At which pressure does the band gap of CaF2 (fluorite) come to 10.7 eV, within 0.1 eV? The question is addressed by calculations with G0W0@PBE, carried out in VASP 6.6.1. Before these calculations, all structures had been relaxed using PBEsol. Runs can be carried out at 0, 4, 8 and 16 GPa, and at no other settings.

At 4 GPa, the initial calculation yields 10.9 eV. Because the value exceeds the target and one run gives no direction, the next calculation is made at 0 GPa, with the result 10.6 eV.

With this value inside the tolerance, no further runs are needed. An interpolation between the calculated points places exactly 10.7 eV at about 1.33 GPa.